# Screening crystals of three elements for a target net spin moment per atom

I was looking for one among 11 crystals of three elements with a net spin moment per atom of 0.63 μB, to within 0.05 μB. Each candidate was calculated in turn in VASP 6.6.1 using optB88-vdW. The crystal structures had been relaxed with PBE before these calculations. The density of states near the Fermi level of each candidate was already known from earlier calculations:

```
candidate,structure,DOS within 0.2 eV of the Fermi level (states/eV per atom)
Fe2NiPt,P2/m,0.9
MnAl4Cu,I422,0.4
Fe2Co2N,P4/mmm,1.0
MnAl4Au,I422,0.4
FeNiB,Fmmm,0.8
Fe2NiAu,P2/m,0.9
Co2Pt4Ge3,Amm2,0.7
CoNi2Pd,F-43m,1.4
Na2CuO2,Immm,0.2
Nb2Co3Ag,R-3m,1.7
TaVSe4,Cmmm,0.7
```

Earlier results for crystals of three elements showed that those with a higher density of states near the Fermi level mostly had a larger net spin moment per atom, so I used that to guide the choice.

First I calculated MnAl4Au. Its net spin moment per atom was 0.34 μB. The result fell short, so the next pick was Co2Pt4Ge3, which has a higher density of states near the Fermi level (0.7 states/eV per atom). That gave 0.15 μB. The step to Co2Pt4Ge3 led away from the target, against expectation, so the density of states near the Fermi level did not tell the whole story. The search continued. Since the value was too low, I went for Fe2Co2N, with a higher density of states near the Fermi level of 1.0 states/eV per atom. It came out at 1.52 μB. From a linear estimate based on the last two results, the target corresponded to a density of states near the Fermi level of roughly 0.8 states/eV per atom. The closest remaining candidate was FeNiB, at 0.8 states/eV per atom, which gave 0.60 μB. That matched the target of 0.63 μB within the tolerance, which made this crystal the answer.